**Finding the pressure that gives ZrWMo4N6 (P3m1) a target mean nearest-neighbour distance**

A mean nearest-neighbour distance of 2.1566 Å, within 0.0007 Å, is targeted for ZrWMo4N6 (P3m1) by varying the pressure. All runs were made in UPET with PET-OMat-S. Calculations can be carried out at 0, 2, 4 and 8 GPa only.

The first run, at 0 GPa, gives 2.1706 Å. The value so far is too high. Since pressure usually brings the atoms closer together, the next run uses 2 GPa, which gives 2.1671 Å. The linear estimate based on the last two points is about 8.0 GPa. Since 8 GPa is the nearest setting that can be used, it was run next and yields 2.1568 Å. This falls within the tolerance, so the search is complete after three runs.